We look for the biaxial strain in the (001) plane that brings the minimum direct gap of BP (zinc blende) to 4.168 eV, allowing a deviation of 0.020 eV. The runs are G0W0@PBEsol calculations carried out in VASP. The crystal structures had been relaxed beforehand with a different method, PBE. Calculations are available only at 0, +0.75, +1.5 and +2.25 %, so the answer has to be chosen from among these settings.

The search opens with a run at +2.25 %, which gives 3.929 eV.

We started at one end of the available settings, and the value there is too low. Only the settings on the opposite side can help, so the next run uses +1.5 % and yields 4.044 eV.

A straight line through the last two runs reaches the target at about +0.69 %. The nearest available setting is +0.75 %, which gives 4.165 eV.

This meets the target of 4.168 eV within the tolerance, which ends the search.